## Log: minimum direct gap of BN (P6_3/mmc) as a function of biaxial strain in the (0001) plane

I want to find the biaxial strain in the (0001) plane at which the minimum direct gap of BN (P6_3/mmc) reaches 3.162 eV, within 0.020 eV, using LDA calculations in PySCF 2.15.1. I used structures relaxed beforehand with rev-vdW-DF2. My runs have to be done at one of -1.5, 0, +1.5 and +3 %.

I started at +1.5 % and got 3.266 eV. Too high. With a single point I cannot tell the direction, so I tried +3 % as well and got 3.155 eV. This is within tolerance, so the search ends after two runs.